**A search among films that contain oxygen for a given ionisation energy**

The aim is to find, among 12 films that contain oxygen, one whose ionisation energy is 4.13 eV within 0.20 eV. Candidates are done one at a time, with r2SCAN in VASP 6.6.1.

For each candidate, the mean nearest-neighbour distance is already known from earlier calculations. The values follow.

\begin{tabular}{lrrr}
\hline
candidate & crystal structure & film & mean nearest-neighbour distance (Å) \\
\hline
MnSeO3(100) & Pnma & 6.0 Å & 1.79 \\
CdO(001) & rock salt & 4.7 Å & 2.35 \\
NaCNO(11-20) & R3m & 6.9 Å & 1.48 \\
TiGeO4(010) & Cmmm & 6.4 Å & 1.84 \\
AlInO3(10-10) & P6\_3/mmc & 5.7 Å & 1.89 \\
LiBO2(010) & P2\_1/c & 10.9 Å & 1.49 \\
Bi2SeO2(101) & I4/mmm & 3.7 Å & 2.28 \\
K2O(110) & antifluorite & 6.7 Å & 2.68 \\
TiO2(001) & C2/m & 12.5 Å & 1.86 \\
GeO2(001) & rutile & 5.8 Å & 1.79 \\
ZrTiO4(001) & P2\_1 & 15.3 Å & 1.95 \\
ZrHfO4(100) & Cmmm & 13.7 Å & 2.01 \\
\hline
\end{tabular}

The candidates are films that contain oxygen. In earlier results for such crystals, a larger mean nearest-neighbour distance mostly went with a lower ionisation energy. This rule guides the search.

The search starts with NaCNO(11-20), whose ionisation energy is 6.51 eV. That is too high. The next candidate has a larger mean nearest-neighbour distance. It is ZrTiO4(001), at 1.95 Å, and it gives 4.07 eV. This crystal is the one sought. No further candidates need checking.